The aim is to find the strain along [110] under uniaxial stress at which the mean nearest-neighbour distance of BaZrO3 (cubic perovskite) reaches 2.258 Å, within 0.001 Å. This is determined by calculations with r2SCAN in VASP 6.6.1. Results may be obtained at -2.4, -1.6, -0.8 and 0 %, but not at intermediate or other settings.

At -0.8 %, the first run yields 2.273 Å.

At this stage the result was too high. It is known that stretching a crystal usually moves its atoms apart. Accordingly, the search moved to -2.4 %, where the calculated value was 2.258 Å. This result lies within the tolerance, and the search ended.